### Solving for biaxial strain in the (001) plane: the minimum direct gap of MgAlGaO4 (Imma)

The task: find the biaxial strain in the (001) plane at which MgAlGaO4 (Imma) has a minimum direct gap of 5.600 eV, to within 0.030 eV. We compute with HSE06@PBE in GPAW 26.7.0. Before these calculations, PBEsol relaxes the crystal structures. The set of possible settings consists of -1.5, 0, +1.5 and +3 % and nothing in between.

At 0 %, the first calculation yields 5.693 eV.

This exceeds the target, and one point cannot tell the direction. A second run at +3 % gives 5.353 eV.

The linear estimate from the last two runs points to about +0.8 %. We run at +1.5 %, the closest available setting, and obtain 5.518 eV.

The search ends without a match. Settings 0 % and +1.5 % lie next to each other and enclose the target 5.600 eV, yet both miss the tolerance. We report +1.5 % as the closest, at 5.518 eV, and estimate by linear interpolation that the target corresponds to about +0.8 %.